Maximum zone-centre phonon frequency without LO shift of TaNO (P2_1/c) as a function of strain along [001] under uniaxial stress

The aim is to find the strain along [001] under uniaxial stress at which the maximum zone-centre phonon frequency without LO shift of TaNO (P2_1/c) reaches 724.1 cm⁻¹, within 2.0 cm⁻¹. This is determined with CHGNet 0.3.0 calculations in the chgnet package. Runs are available at -3.6, -2.4, -1.2 and 0 % and at no intermediate or further settings.

The first run, at 0 %, gives 690.0 cm⁻¹. The first run used a setting at one end of the available range, and the result was too low. Only settings on one side are therefore left, and −2.4 % was run next. It gave 704.0 cm⁻¹. The direction was right, but a larger step is needed. At −3.6 %, the result is 724.9 cm⁻¹. This is sufficiently close to the target of 724.1 cm⁻¹, so the search ends after three runs.